This section describes a search among 10 crystals of space group Cm for an effective hole mass of 0.92 mₑ, within a tolerance of 0.03 mₑ. Each candidate was calculated in turn with rev-vdW-DF2 as implemented in VASP.

Earlier calculations give the minimum direct gap of every candidate. These values are collected in the table below.

```
candidate    minimum direct gap (eV)
Sb4Te2Se3S                       0.4
Al4Se3S                          1.5
In4Se3S                          0.3
Ga4Se3S                          0.8
Al3PSeS2                         1.6
Ga3In3Se4S2                      0.5
ZnGe2SnO4                        1.4
Pb4TeSe2S                        0.9
W2MoSe2S4                        1.3
GeSn7O8                          1.6
```

Earlier results for crystals of space group Cm show that those with a larger minimum direct gap mostly have a larger effective hole mass. We use this to guide the choice of candidates.

1. We started with Ga4Se3S, which gives 0.25 mₑ.
2. This is too low, so the next candidate should have a larger minimum direct gap. We chose Al4Se3S, with a minimum direct gap of 1.5 eV, which gives 0.45 mₑ.
3. Since the result is too low, we moved to a larger minimum direct gap and calculated Al3PSeS2 (1.6 eV), obtaining 0.93 mₑ.

With this result, the crystal is identified after three runs.